**Density of BaCaTi2O6 (Amm2) as a function of biaxial strain in the (001) plane**

The question is which biaxial strain in the (001) plane brings the density of BaCaTi2O6 (Amm2) to 5.05 g/cm³, with a tolerance of 0.01 g/cm³. It is answered with PET-MAD-S 1.6 calculations in UPET 0.3.1. No runs can be made at settings other than -1.5, -1, -0.5 and 0 %.

The initial run is at 0 %. It gives 5.01 g/cm³. The last result is too low. Given that stretching a crystal usually lowers its density, the search moves to -1 %. This setting yields 5.08 g/cm³. The last two runs define a straight line that meets the target at about -0.57 %. Running at the nearest available setting, -0.5 %, gives 5.05 g/cm³. This meets the target within the tolerance. The search ends after three runs.